Finding the strain along [100] under uniaxial stress at which ZnSn7O8 (Cm) reaches a target uniaxial stress

At which strain along [100] under uniaxial stress does the uniaxial stress of ZnSn7O8 (Cm) come to -0.174 GPa, within 0.040 GPa? This was determined from rev-vdW-DF2 calculations in VASP. Within this study, runs can be made at -2, -1, +1 and +2 % and at no other setting.

We started at -2 %, which gives -0.399 GPa.

At this stage the result was too low. It is known that more stretching needs more tensile stress, so -1 % was chosen next, giving -0.196 GPa. The result agrees with the target of -0.174 GPa within the tolerance, so the search stopped here.